Search over biaxial strain in the (001) plane for a target volume per atom of NaFeSn2O6 (C2/c)

Using MACE 0.3.16 with MACE-MPA-0, we change the biaxial strain in the (001) plane for NaFeSn2O6 (C2/c) until its volume per atom lies within 0.02 Å³ of 14.47 Å³. No setting other than -1.6, -0.8, 0, +0.8 and +1.6 % can be run.

A first calculation at 0 % yields 14.37 Å³.

The current result is too low. Because stretching a crystal usually gives it more volume, the step goes to +0.8 %. It gives 14.47 Å³.

That meets the target 14.47 Å³ within the tolerance. Search complete after two runs.